The aim is to find, among 13 crystals that contain tantalum, one with a density of states near the Fermi level of 0.80 states/eV per atom, within 0.02 states/eV per atom. Candidates are calculated one by one with rev-vdW-DF2 in VASP. The structures used here are PBE relaxations. Known mean atomic mass of the candidates:

| candidate | mean atomic mass (u) |
|---|---|
| Ta2Nb3C5 (R-3m) | 70 |
| TaAl3 (I4/mmm) | 65 |
| HfTa2NbN4 (P3m1) | 86 |
| Ta2CoMo (Heusler) | 129 |
| ZrTa2NbN4 (P3m1) | 75 |
| TaPd3 (I4/mmm) | 125 |
| TiTaRe2 (P2/m) | 150 |
| TaRe2Mo (P2/m) | 162 |
| TiTaNbC3 (Imm2) | 60 |
| TaNbAsP (Imm2) | 95 |
| TaNi3 (I4/mmm) | 89 |
| Zr3Ta3In4 (Amm2) | 128 |
| TaMoN2 (R-3m) | 76 |

Earlier results for crystals that contain tantalum suggest that a higher mean atomic mass usually comes with a higher density of states near the Fermi level. The search uses this. Starting with Ta2CoMo gives 0.74 states/eV per atom. The last result is too low. A higher mean atomic mass points to TiTaRe2 (150 u), which gives 0.53 states/eV per atom. Contrary to the guide, TiTaRe2 moves the result away from the target. Other factors besides the mean atomic mass matter here. The search continues. Since the value is too low, TaRe2Mo is tried next for its higher mean atomic mass of 162 u. It gives 0.80 states/eV per atom. That matches 0.80 states/eV per atom within the tolerance. The search stops after three runs.